**Searching crystals that contain aluminium for a wanted band gap**

This entry searches 16 crystals that contain aluminium for one with a band gap of 0.39 eV, allowing 0.06 eV. I calculate candidates in turn with PBE, using VASP.

The following table shows the formation energy of the candidates, as obtained in earlier calculations.

| candidate | structure | formation energy (eV/atom) |
|---|---|---|
| AlIn5P3N3 | P31m | −0.004 |
| AlGaIn2N4 | Pmm2 | −0.189 |
| AlGa2In3N6 | P1 | −0.317 |
| Al8Cu3Rh | C2 | −0.298 |
| Al5Sb4As | Imm2 | −0.214 |
| Al3GaB2P6 | Pm | −0.316 |
| HfNbAlC | P-3m1 | −0.653 |
| Nb3AlPtMo3 | R3 | −0.259 |
| AlGa3Sb3N | P3m1 | 0.125 |
| Al3Ga2InP6 | P31m | −0.483 |
| TiAlCu | P3m1 | −0.074 |
| Al3Sb2P | I-4m2 | −0.252 |
| Al2Ga2InP5 | Cm | −0.457 |
| AlB5P5N | P31m | −0.301 |
| La2LuAlO6 | P4/mmm | −3.220 |
| Al5RhWMo | P4/mmm | −0.170 |

For crystals that contain aluminium, those whose formation energy is higher have mostly had a band gap that is smaller, according to earlier results. That guides which candidate comes next. I start with TiAlCu, which gives 0.00 eV. The value falls short, so I move to Al2Ga2InP5, where the formation energy is lower (−0.457 eV/atom). It gives 1.58 eV. The last two results, on a straight line, call for a formation energy near −0.169 eV/atom. Al5RhWMo comes closest with −0.170 eV/atom and gives 0.00 eV. A straight line through the last two results puts the target at a formation energy of about −0.241 eV/atom. Of those left, Al3Sb2P comes nearest (−0.252 eV/atom). It gives 0.82 eV. The result is above the target. I turn to a crystal with a higher formation energy, AlGaIn2N4 (−0.189 eV/atom), which gives 0.41 eV. With this, the crystal that meets the target of 0.39 eV is found, and the search ends.